Calculations with r2SCAN0 in VASP are used to identify which of 8 crystals that contain magnesium has a minimum direct gap of 6.4 eV, to within 0.2 eV. They are done one candidate at a time. The calculations use structures that had previously been relaxed with LDA.

The mean atomic mass is already known for each candidate and is listed below.

\begin{tabular}{lr}
\hline
candidate & mean atomic mass (u) \\
\hline
MgPbSe2 (R3m) & 97.36 \\
Mg2ZrGeO6 (R3) & 30.85 \\
MgHgSe2 (R3m) & 95.71 \\
Mg2TiGeO6 (R3) & 26.51 \\
Mg2HfGeO6 (R3) & 39.57 \\
MgZnSe2 (R3m) & 61.91 \\
MgCdSe2 (R3m) & 73.66 \\
Mg2GeSnO6 (R3) & 33.59 \\
\hline
\end{tabular}

Earlier results for crystals that contain magnesium show that those with a higher mean atomic mass mostly have a smaller minimum direct gap. This guides the choice of the next candidate.

The first candidate is MgHgSe2, and its minimum direct gap comes out as 2.1 eV.

The value is below the target, which points to a lower mean atomic mass. Accordingly, Mg2GeSnO6 (mean atomic mass 33.59 u) is calculated and gives 6.5 eV.

This crystal is therefore the one that was sought, and the search ends here.